# Worked example: finding the pressure at which SnSiO4 (Cmmm) reaches a chosen mean nearest-neighbour distance

The task: find the pressure at which SnSiO4 (Cmmm) has a mean nearest-neighbour distance of 1.817 Å, give or take 0.001 Å. Each trial is a PBEsol calculation run in Quantum ESPRESSO. For this exercise, a calculation can be done at 0, 2, 4 and 8 GPa, but not in between or beyond these values.

We start at 4 GPa. The result is 1.827 Å.

The value so far is too high. Since pressure usually brings the atoms closer together, the next setting should be 8 GPa. It gives 1.818 Å.

This meets the target of 1.817 Å within the tolerance, which took two runs in all.